Which of the crystals that contain silicon has the wanted volume per atom

Among 10 crystals that contain silicon, we look for one whose volume per atom is 35.11 Å³, to within 0.30 Å³. Each candidate is calculated separately with PBE, using VASP. Below, the candidates are listed with their mean atomic mass, which we know beforehand.

| candidate | structure | mean atomic mass (u) |
|---|---|---|
| Si4Sn | Cmmm | 46.2 |
| LiSi2 | Pnnm | 21.0 |
| IrRuSi3 | I4mm | 75.5 |
| La3Si2O | P6/mmm | 81.5 |
| Sc2Si3 | P-3m1 | 34.8 |
| In2SiH2 | P6/mmm | 51.9 |
| Si4N | P-3m1 | 25.3 |
| SiB | Pmmm | 19.4 |
| SiF | CsCl type | 23.5 |
| Si3P4 | Ama2 | 29.7 |

In earlier results for crystals that contain silicon, crystals whose mean atomic mass is higher mostly have a volume per atom that is larger. This gives us a reasonable order in which to try the candidates.

The calculation for SiF comes first and gives 13.85 Å³. We are below the target, and a crystal with a higher mean atomic mass comes next: IrRuSi3, at 75.5 u. Its result is 13.56 Å³. For IrRuSi3, the value went the wrong way, contrary to the rule of thumb. The mean atomic mass evidently does not decide everything, and the search goes on. Since the value is too low, the next candidate should have a higher mean atomic mass. We take La3Si2O, with 81.5 u, which gives 35.01 Å³. That matches the target of 35.11 Å³, so this is the crystal we wanted, and the search is complete after three runs.